**Which of the crystals of space group P2/m reaches the wanted lattice parameter b?**

Among 11 crystals of space group P2/m, we look for a lattice parameter b of 3.7693 Å, within 0.0300 Å. One candidate at a time, rev-vdW-DF2 calculations in VASP 6.6.1 give the lattice parameter b.

For each candidate we already know the mean atomic mass, as listed below.

| candidate | mean atomic mass (u) |
|---|---|
| HfPtTe4 | 147 |
| HfWTe4 | 145 |
| Sb4Te5Se | 120 |
| FeCuI4 | 104 |
| ZnCdH4O4 | 25 |
| PdMoTe4 | 119 |
| PtMoTe4 | 134 |
| HfPt2SnSe8 | 110 |
| NiPtO4 | 53 |
| TiMoTe4 | 109 |
| NbFeSe2O2 | 56 |

Earlier results for crystals of space group P2/m show that those with a higher mean atomic mass mostly have a larger lattice parameter b. We use this to guide the choice.

We begin with TiMoTe4 and obtain a lattice parameter b of 3.6473 Å. Too low, so we pick Sb4Te5Se, with a higher mean atomic mass of 120 u, and get 4.2706 Å. From the last two points, a straight line gave about 111 u for the mean atomic mass at the target. HfPt2SnSe8, with 110 u, was nearest among those left and gave 3.7888 Å. This is the crystal we look for, and no further candidates are needed.